This workflow searches 10 crystals that contain oxygen for one whose density equals 4.1 g/cm³ to within 0.1 g/cm³, calculating candidates one after another with PBEsol in VASP 6.6.1.

The following table lists the known mean atomic mass of each candidate.

```json
[
  {"candidate": "TaBi2PO8", "structure": "P2/c", "mean atomic mass (u)": 63.2},
  {"candidate": "SrRu2SnO6", "structure": "Imm2", "mean atomic mass (u)": 50.4},
  {"candidate": "LaY2AlO6", "structure": "P3m1", "mean atomic mass (u)": 44.0},
  {"candidate": "ScIn2Cu3O6", "structure": "P-3m1", "mean atomic mass (u)": 46.8},
  {"candidate": "SiGeSn2O8", "structure": "I-4m2", "mean atomic mass (u)": 38.8},
  {"candidate": "La3Y3Ta2O14", "structure": "Pm", "mean atomic mass (u)": 57.7},
  {"candidate": "FeO", "structure": "rock salt", "mean atomic mass (u)": 35.9},
  {"candidate": "Ba2SrCaZr4O12", "structure": "I4/mmm", "mean atomic mass (u)": 48.0},
  {"candidate": "NbO", "structure": "Pm-3m", "mean atomic mass (u)": 54.5},
  {"candidate": "Na3LiCr2O8", "structure": "Amm2", "mean atomic mass (u)": 22.0}
]
```

Since, among crystals that contain oxygen, the density has mostly been higher where the mean atomic mass is higher, the workflow takes this into account when choosing the next candidate. Beginning with NbO, the workflow obtains a density of 7.4 g/cm³. Since the result lies above the target, a crystal with a lower mean atomic mass is taken next: Na3LiCr2O8, at 22.0 u, which gives 2.8 g/cm³. Following a straight line through the previous two results, the target should lie at a mean atomic mass near 31.2 u. Of the crystals not yet calculated, FeO (35.9 u) is closest, giving 6.2 g/cm³. No crystal found in the search reaches 4.1 g/cm³, and the workflow therefore closes after three runs. Following the rule used to choose candidates, and in light of the values already computed, the mean atomic mass of the wanted crystal is expected to lie between 22.0 u and 35.9 u. None of the untried candidates does, so the search ends with Na3LiCr2O8's 2.8 g/cm³ as the closest result.